Take Hf2TiCrN4 (Pmm2). Which biaxial strain in the (100) plane gives it a mean nearest-neighbour distance of 2.1460 Å, to within 0.0020 Å? We'll find out by running SevenNet-l3i5 in SevenNet. Runs are possible at -1.6, -0.8, 0, +0.8 and +1.6 %. That's the full list.

The first run is at 0 %, and it gives 2.1388 Å. So far the value is too low. We know that stretching a crystal usually moves its atoms apart. So the next setting is +0.8 %. It gives 2.1450 Å. That is inside the tolerance. We end the search after two runs.